## How the strain along [110] under uniaxial stress was adjusted to set the reflectance at 589 nm of InTe (rock salt)

Our goal was a reflectance at 589 nm of 43.41 %, within 0.01 %, for InTe (rock salt). The question was which strain along [110] under uniaxial stress gave this, and we found out by calculation with r2SCAN in VASP. We restricted ourselves to -2, -1, 0, +1 and +2 %, because no calculations could be carried out at any other setting.

Our first run was at 0 %. It gave 43.67 %. The value was above the target, but a single run did not show the direction to move in. We tried +1 % next and got 44.19 %. The last step went the wrong way, so we moved to the other side, to -1 %. It gave 43.41 %. That was close enough, and the search ended here.